I looked for a crystal with a maximum zone-centre phonon frequency without LO shift of 347 cm⁻¹, within 10 cm⁻¹, among 8 crystals that contain aluminium, working through them one at a time with PET-MAD-S 1.6 in UPET 0.3.1. The table below lists the mean nearest-neighbour distance of each candidate, taken from earlier calculations.

| candidate | mean nearest-neighbour distance (Å) |
|---|---|
| SrAl2 (cubic Laves) | 3.0920 |
| Al4As3P (Amm2) | 2.4207 |
| Ti4Al5Ag (P4/mmm) | 2.8206 |
| Ti4AlSbC2 (P-6m2) | 2.3206 |
| LuTiNbAl (Pmm2) | 2.9103 |
| Hf4Al2CN (P-3m1) | 2.4171 |
| Al4Sb3As (P3m1) | 2.5950 |
| Al3Ga2InSb6 (P31m) | 2.6776 |

In earlier results for crystals that contain aluminium, the ones with a larger mean nearest-neighbour distance mostly have a lower maximum zone-centre phonon frequency without LO shift, so I picked candidates with that in mind. To begin with I took Ti4Al5Ag, which gave 328 cm⁻¹. Being too low, the result pointed to a crystal with a smaller mean nearest-neighbour distance. That was Al4Sb3As, at 2.5950 Å, with a result of 352 cm⁻¹. This is therefore the crystal the search was meant to find, reached after two runs.